The biaxial strain in the (11-20) plane at which the maximum zone-centre phonon frequency without LO shift of ZrN (NiAs type) reaches 659.4 cm⁻¹, within 1.0 cm⁻¹, is determined from PET-MAD-S 1.6 calculations performed with UPET. Calculations were restricted to -1.5, -1, -0.5 and 0 %.

The search is started at 0 %, where 630.5 cm⁻¹ is obtained. The value from the first run at an extreme setting was found to be too low, which left settings on one side only. −0.5 % was taken next and gave 639.0 cm⁻¹.

The target is estimated at roughly −1.70 % by a straight line through the last two points. The calculation is performed at the nearest available setting, −1.5 %, giving 659.4 cm⁻¹. This result is within the tolerance, so the search was concluded.